This search looked for a crystal among 9 films that contain oxygen whose electron affinity was 4.171 eV to within 0.100 eV. Each candidate was calculated separately with r2SCAN+D3(BJ) in the unnamed plane-wave code. These calculations started from structures that had already been relaxed with r2SCAN.

For each candidate, band gap was available from earlier calculations and is shown here.

\begin{tabular}{lrrr}
\hline
candidate & crystal structure & film & band gap (eV) \\
\hline
WSnO4(110) & I4\_1md & 9.5 Å & 2.1 \\
Nb2Cu3O8(001) & P-1 & 11.5 Å & 0.8 \\
La3LuO6(010) & Cm & 3.8 Å & 3.2 \\
Sr2GaSbO6(100) & I4/m & 11.0 Å & 1.6 \\
ZrTiO4(110) & C2/m & 7.4 Å & 3.7 \\
NbAlO4(010) & Pbcn & 5.6 Å & 4.3 \\
CdSnO3(11-20) & R-3 & 8.2 Å & 1.7 \\
LuGaO3(11-20) & R3c & 10.8 Å & 3.4 \\
KSbO3(10-11) & R-3 & 18.2 Å & 3.2 \\
\hline
\end{tabular}

Among films that contain oxygen, a larger band gap had mostly gone with a smaller electron affinity in earlier results, and the choice was guided by this.

The first candidate was CdSnO3(11-20), with an electron affinity of 5.361 eV.

The value was too high. The search moved to a larger band gap with WSnO4(110) (2.1 eV), which gave 4.206 eV.

Its result lay close enough to the target of 4.171 eV, so this was the crystal that was looked for.